Which of 12 crystals of space group P1 has a mean nearest-neighbour distance of 1.954 Å, within 0.020 Å? The mean nearest-neighbour distance is calculated with PBE in the unnamed code, one candidate at a time. For each candidate, the mean atomic mass is known in advance. It is listed here.

```
candidate,mean atomic mass (u)
SiSn3Se7S,81
Co2NiCu3Ir2,94
Ga7Sb3As2P2,76
Si3SnSe7S,66
GaAuGeTeSe3,101
Li4Ge2Se5S,50
SiGeSnO6,35
ZrHfTi2N4O2,45
Al3Ga2InN6,35
Hf3WO8,71
Al2Ga8Sb6As3P,80
V3WO8,39
```

We can be guided by a trend seen before in crystals of space group P1: those with a higher mean atomic mass mostly have a larger mean nearest-neighbour distance.

A calculation for Hf3WO8 comes first and yields 2.070 Å. Since the value is too high, we look for a lower mean atomic mass. Si3SnSe7S, at 66 u, gives 2.290 Å. The result for Si3SnSe7S moved away from the target, against the rule of thumb. So the mean atomic mass is not all that counts, and we continue. We are above the target, so we move to V3WO8, with a lower mean atomic mass of 39 u. Its result is 1.960 Å. This is the crystal we were looking for, so the search ends after three runs.